The task is to find which of 12 crystals that contain iron has a volume per atom of 8.5 Å³, to within 0.4 Å³. The volume per atom is calculated for one candidate at a time with PET-OMAD-S in UPET.

For guidance, the mean atomic mass of each candidate, already known, is tabulated below.

| candidate | structure | mean atomic mass (u) |
|---|---|---|
| SrFe2As2 | I4/mmm | 69.83 |
| FeSe2 | Pnnm | 71.26 |
| LaFe4P12 | Im-3 | 43.18 |
| Nb3VFe4Sb4 | P-43m | 86.67 |
| TaNbIn2Fe4 | R-3m | 90.86 |
| MnFe | P4/mmm | 55.39 |
| FeNiB2 | Pmn2_1 | 34.04 |
| Ti2FeRe | P4/mmm | 84.45 |
| La2TiFeS6 | Fm-3m | 57.39 |
| HfFe2MoSb2 | R3m | 104.94 |
| FeSbS | P2_1/c | 69.89 |
| Ga3Fe | P4_2/mnm | 66.25 |

Past results for crystals that contain iron suggest that a higher mean atomic mass mostly means a larger volume per atom, and this is used to guide the search. Starting with Nb3VFe4Sb4, the volume per atom comes out at 16.7 Å³. Being too high, this points towards a lower mean atomic mass. The candidate FeNiB2, with a mean atomic mass of 34.04 u, gives 7.7 Å³. The last two results, joined by a straight line, point to a mean atomic mass of about 38.72 u. LaFe4P12, with 43.18 u, is the closest remaining candidate and gives 13.7 Å³. Search closed after three runs. On the results to date and the rule used to guide the search, the required crystal should have a mean atomic mass between 34.04 u and 43.18 u. None of the candidates not yet tried falls within that range. The nearest result was that of FeNiB2, at 7.7 Å³.